The search covers 14 crystals that contain germanium. Sought: a mean nearest-neighbour distance of 2.063 Å within 0.030 Å, calculated with LDA in SIESTA 5.4.2, one candidate per run. Each candidate's mean atomic mass is already available:

```
candidate   structure  mean atomic mass (u)
GeSnSe2        Pmn2_1                 87.32
CoRu3Si3Ge         Pm                 64.88
Si2GeSnC2        Imm2                 45.26
Ge2TeS            R3m                 76.23
Pd4Si3Ge           Pm                 72.82
GeSnTe2        Pmn2_1                111.63
Si4GeC         C222_1                 32.83
Ge5Sn            Imm2                 80.31
Ge3C2             R3m                 48.38
GeBi2Te2S2        R3m                115.70
Mg2SiGeN4        P2_1                 25.67
LiZnGe         P6_3mc                 48.32
SiGe2Sn          P3m1                 73.01
CoGe            P2_13                 65.78
```

Guide for the search: in crystals that contain germanium, earlier results pair a higher mean atomic mass mostly with a larger mean nearest-neighbour distance. Starting with Pd4Si3Ge, the mean nearest-neighbour distance comes out as 2.434 Å. The result is too high. The next candidate is Si2GeSnC2, with a lower mean atomic mass of 45.26 u. It gives 2.038 Å. This crystal is the one sought. Search complete.